## Crystals that contain niobium with a specified maximum zone-centre phonon frequency without LO shift

Problem: which of 14 crystals that contain niobium has a maximum zone-centre phonon frequency without LO shift of 1286.27 cm⁻¹ within 20.00 cm⁻¹? The maximum zone-centre phonon frequency without LO shift is calculated one candidate at a time with SevenNet-l3i5 in SevenNet. Earlier calculations give the following values of mean nearest-neighbour distance for the candidates.

| candidate | structure | mean nearest-neighbour distance (Å) |
|---|---|---|
| Nb3Al3N8 | Pm | 1.91 |
| TiNbN2 | P-6m2 | 2.18 |
| Ba2NbBiO6 | Pmm2 | 2.16 |
| Zr3NbO8 | Amm2 | 2.08 |
| Ca2Nb2O7 | Cmc2_1 | 2.01 |
| TaNb2CN2 | I4mm | 2.18 |
| KNb2BiO6 | P4/mmm | 2.20 |
| Na2Nb2S3O3 | R3 | 2.21 |
| ZrNb3O8 | Cmmm | 2.19 |
| K2TaNbS6 | P4/mmm | 2.63 |
| NbBiH2O6 | R-3 | 1.58 |
| TiNbSi2Ge2 | C2 | 2.61 |
| Ba2YNbO6 | P4/mmm | 2.25 |
| BaZrNbSnO6 | F-43m | 2.24 |

Rule from earlier results, limited to crystals that contain niobium: a larger mean nearest-neighbour distance mostly goes with a lower maximum zone-centre phonon frequency without LO shift. This rule guides the choice. Run 1: Ba2YNbO6, 753.48 cm⁻¹. Since the value lies below the target, NbBiH2O6 is chosen for its smaller mean nearest-neighbour distance of 1.58 Å. It yields 1275.13 cm⁻¹. This is the crystal sought. The search is complete after two runs.